At which strain along [100] under uniaxial stress does the transverse strain of Ti3WSi4 (Pm) come to -0.269 %, within 0.030 %? Calculations with PBEsol in VASP answer this. Runs are available only at the following settings: -1, -0.5, +0.5 and +1 %.

The search starts at -1 %, which gives 0.274 %. At this point the value is too high. We know that a crystal that is stretched in one direction usually shrinks across it. Following that, the next choice is -0.5 %, and the result is 0.137 %. A linear estimate from the last two runs points to about +0.98 %. The run is made at +1 %, the nearest available setting, and yields -0.263 %. That falls within the tolerance, which completes the search in three runs.